**Finding the right biaxial strain in the (0001) plane for the density of Zn2SeS (P3m1)**

Which biaxial strain in the (0001) plane puts the density of Zn2SeS (P3m1) at 4.55 g/cm³, allowing 0.01 g/cm³ either way? Runs with PBE in GPAW 26.7.0 provide the answer. Runs were possible at a fixed set of values, namely -1, 0, +1 and +2 %.

The first run, at 0 %, gives 4.61 g/cm³. The value stands too high at this point. Because stretching a crystal usually lowers its density, the right move is clear. The search goes to +2 %. There it finds 4.48 g/cm³. Following a straight line through the last two points leads to about +0.9 %. The nearest setting on offer is +1 %, and it yields 4.55 g/cm³. That is within the tolerance, so the search ends here.